Which of 12 crystals of three elements has an effective electron mass of 0.934 mₑ, within 0.050 mₑ? To answer this, the effective electron mass is calculated for one candidate at a time with PW91 in SIESTA. The geometries come from an earlier relaxation with PBE.

The following table lists the minimum direct gap of each candidate, known from earlier calculations.

```
candidate  structure  minimum direct gap (eV)
AlGa3O6           Cm                    2.415
Si4GeSn         Imm2                    0.365
SnSiO4         F-43m                    2.656
Ga4As3P          R3m                    0.482
Ga5As2P3         R3m                    0.947
ScInN2          Pmmn                    1.764
NaLiC2            C2                    3.555
Ta2Zn2O7        C2/m                    3.528
Ge2N2O        Cmc2_1                    2.620
Si3Sn2C5          Cm                    1.682
Lu4Ti3O12        R-3                    2.701
AlGa4As5          Cm                    0.455
```

Earlier results for crystals of three elements show that those with a larger minimum direct gap mostly have a larger effective electron mass, and this guides the choice. First in line is AlGa3O6. Its calculated effective electron mass is 0.259 mₑ. Since the result falls short of the target, the next candidate is NaLiC2, with a larger minimum direct gap of 3.555 eV. Its result is 0.949 mₑ. That crystal meets the target of 0.934 mₑ, and the search stops here.